We want the density of Al2PN (P3m1) to be 4.91 g/cm³, within 0.10 g/cm³. The question is which share of Al replaced by Ga gives this. Calculations with PBEsol in the unnamed code answer it. Only the following settings can be computed: 0, 25, 50, 75 and 100 %.

We start at 50 %. The result is 3.81 g/cm³. We are too low, but one run cannot show the way. The next run is at 0 %. It gives 2.75 g/cm³. This is further from the target than before. So we go the other way, to 100 %. There we get 4.93 g/cm³. The result lies within the tolerance. We are done after three runs. Between the runs, interpolation puts the exact value of 4.91 g/cm³ at about 99.1 %.